# Which of the crystals that contain fluorine has the wanted mean nearest-neighbour distance

The task is to find, among 10 crystals that contain fluorine, one with a mean nearest-neighbour distance of 2.472 Å, to within 0.020 Å. Each candidate is calculated separately with PBEsol in GPAW.

The mean atomic mass of each candidate is already known and is listed in the table below.

\begin{tabular}{lr}
\hline
candidate & mean atomic mass (u) \\
\hline
InBSeF4 (F-43m) & 40.08 \\
K2GeF6 (Fm-3m) & 29.42 \\
FeF2 (P4\_2/mnm) & 31.28 \\
BaMnAsF (P4/nmm) & 71.55 \\
ZnCdF4 (Cmmm) & 42.30 \\
MgZrF6 (R-3) & 28.69 \\
Na6S2ClO8F (Fm-3m) & 21.36 \\
LuYCl3F3 (Fmm2) & 53.40 \\
K4Mg3NiF12 (Im-3m) & 25.80 \\
NaAgH2F4 (C2/m) & 26.11 \\
\hline
\end{tabular}

For crystals that contain fluorine, previous results suggest a simple guide: where the mean atomic mass is higher, the mean nearest-neighbour distance is mostly larger as well. The candidates are picked with this in mind.

For InBSeF4, the first candidate, the calculated mean nearest-neighbour distance is 1.858 Å. That is too low, so the next candidate has a higher mean atomic mass: BaMnAsF, with 71.55 u. It gives 2.550 Å. That is too high, so the next candidate has a lower mean atomic mass: LuYCl3F3, with 53.40 u. It gives 2.293 Å. After three runs, the search ends without a match. The results so far and the rule that guided the search place the wanted crystal at a mean atomic mass between 53.40 u and 71.55 u, yet none of the untried candidates falls in that range. The closest result was that of BaMnAsF, at 2.550 Å.